The aim is to identify one of 16 crystals that contain platinum with a formation energy of -0.27 eV/atom, accurate to 0.03 eV/atom, and optB86b-vdW calculations in VASP are carried out candidate by candidate.

The volume per atom of each candidate is known from earlier calculations and is listed in the following table.

```
candidate  structure  volume per atom (Å³)
CaPt6B2       P6/mmm                 16.41
Pt3Mo         I4/mmm                 15.23
PtSn2       fluorite                 22.97
SrGa2Pt3      P6/mmm                 18.45
Al2Pt         I4/mcm                 16.26
YPt6B2        P6/mmm                 16.41
FeNiPdPt        Pmmm                 13.34
CuPtSn2        P-3m1                 19.70
Pt2SiGe       P2_1/m                 16.03
MnCo5Pt2      I4/mmm                 12.13
TaPt2         I4/mmm                 16.23
TaAg2Pt2          Cm                 16.20
Pt3Re         I4/mmm                 15.06
Pt4SiGe         C2/m                 16.20
Pt2Si         I4/mmm                 15.63
Pt2Mo         I4/mmm                 15.53
```

Since earlier results for crystals that contain platinum show that those with a larger volume per atom mostly have a lower formation energy, the volume per atom of each candidate offered a guide to where its formation energy would lie.

1. The first candidate is MnCo5Pt2, whose formation energy comes out as -0.05 eV/atom.
2. Because the last value is too high, Pt3Re is chosen next for its larger volume per atom of 15.06 Å³, yielding -0.05 eV/atom.
3. The value lies above the target, which points to a candidate whose volume per atom is larger. For CaPt6B2, with 16.41 Å³, the result is -0.54 eV/atom.
4. Joining the last two results by a straight line suggests a volume per atom near 15.67 Å³. The nearest remaining candidate is Pt2Si, with 15.63 Å³, for which the result is -0.67 eV/atom.
5. That Pt2Si moves the result away from the target shows the limits of the rule of thumb, since the volume per atom is not all that counts. Because the last value is too low, Pt3Mo is chosen next for its smaller volume per atom of 15.23 Å³, yielding -0.28 eV/atom.

The crystal thus satisfies the requirement, and the search concluded after five runs.